## Tuning the maximum zone-centre phonon frequency without LO shift of Zr (hcp) through the pressure

To find the pressure at which Zr (hcp) attains a maximum zone-centre phonon frequency without LO shift of 169.6 cm⁻¹, within 1.0 cm⁻¹, we performed a series of optB86b-vdW calculations with VASP. Since runs are possible only at 0, 2, 4 and 6 GPa, the answer is restricted to these values.

Starting at 0 GPa, we obtain 160.4 cm⁻¹. The opening run used an extreme setting and fell short of the target. This left settings on only one side to test, so 4 GPa was tried next and yielded 178.5 cm⁻¹.

From a linear estimate through the previous two runs, the target should lie at about 2.0 GPa. The closest setting that can be used is 2 GPa, and it gives 169.8 cm⁻¹. This is close enough to the target of 169.6 cm⁻¹ to fall within the tolerance, which ended the search.